At which share of Ti replaced by Hf does the lattice parameter c of TiB (Pnma) reach 4.5813 Å, to within 0.0050 Å? Calculations with PBEsol in VASP can answer that. Not every setting is open to calculation. Runs can be carried out at 0, 6.25, 12.5 and 25 % only.

At 25 %, the starting point, the result is 4.6289 Å. With the first run at a limit of the range and its value too high, the remaining candidates all lie on one side. Trying 12.5 % next gives 4.5785 Å. This lands close enough to the target of 4.5813 Å, and the search stops there. Strictly, interpolation between the runs suggests 4.5813 Å is hit at about 13.19 %.